A crystal with the wanted band gap among crystals that contain nickel

Here is the search for a band gap of 1.2 eV, within 0.1 eV, among 9 crystals that contain nickel. Each candidate was calculated in turn with PBE0 in VASP. The crystal structures were relaxed with PBEsol before these calculations. Below is the mean atomic mass of each candidate, which was known beforehand.

```
candidate              mean atomic mass (u)
Zr2NiPtGe2 (P-4m2)                    96.91
LuY3Ni4Sb4 (P-43m)                    96.96
TiNiGe (half-Heusler)                 59.73
LuNiBi (half-Heusler)                147.55
HfNiSi (half-Heusler)                 88.42
YNiSb (half-Heusler)                  89.79
ZrTiNi2Sn2 (P-4m2)                    82.32
NiF2 (P4_2/mnm)                       32.23
NiO (P4_2/mmc)                        37.35
```

The guide here was a trend from earlier results for crystals that contain nickel, in which a higher mean atomic mass mostly comes with a smaller band gap.

The first candidate was NiF2, and its band gap came out as 6.8 eV.

With the result too high, LuNiBi came next because of its higher mean atomic mass (147.55 u). It gave 0.9 eV.

The value was below the target. Going to a lower mean atomic mass meant LuY3Ni4Sb4, at 96.96 u, which gave 1.2 eV.

That puts it within the tolerance, so I stopped the search with this crystal.